## Choosing the biaxial strain in the (001) plane that gives BaSrTi2O6 (P4/mmm) a wanted density

This search concerns BaSrTi2O6 (P4/mmm) and its density. The target is 5.865 g/cm³, with a tolerance of 0.010 g/cm³. The setting to vary is the biaxial strain in the (001) plane, and the runs use LDA in VASP 6.6.1. We can run calculations at the following settings only: -1.5, -0.75, 0, +0.75 and +1.5 %.

At 0 %, the first run gives 5.798 g/cm³.

The current value is too low. From physics, stretching a crystal usually lowers its density. The search therefore moves to -0.75 %. This run gives 5.858 g/cm³.

This value is close enough to 5.865 g/cm³. The search ends after two runs.